# A search among crystals that contain tantalum for a given formation energy

The search covers 11 crystals that contain tantalum. The goal is a formation energy of -2.735 eV/atom, within 0.090 eV/atom. Each candidate is calculated in turn with PBEsol in GPAW 26.7.0.

For each candidate, the mean nearest-neighbour distance is already known from earlier calculations. The values follow.

| candidate | structure | mean nearest-neighbour distance (Å) |
|---|---|---|
| Ta3Al3N8 | Pm | 1.9025 |
| ZrTaC2 | P4/nmm | 2.2174 |
| TaN | P-62m | 2.0778 |
| Ta2MoSi6 | C222 | 2.5498 |
| Ti4Ta2WMoSi8 | Amm2 | 2.6060 |
| Ti2TaNbN4 | Pmm2 | 2.1446 |
| TiTaSi | half-Heusler | 2.6361 |
| LaTaO4 | P-4m2 | 2.1618 |
| TaAl2CoNi2 | Amm2 | 2.4884 |
| HfTiTa4Nb4C10 | P2/m | 2.2098 |
| ScTa2InO8 | Cm | 1.9577 |

Earlier results on crystals that contain tantalum give a trend. Where the mean nearest-neighbour distance is larger, the formation energy is mostly higher. The choice of candidate follows it. The search starts with Ta2MoSi6, whose formation energy is -0.559 eV/atom. Since this exceeds the target, the search moves to a smaller mean nearest-neighbour distance. ScTa2InO8 has 1.9577 Å and gives -2.679 eV/atom. This crystal meets the target of -2.735 eV/atom. The search stops here.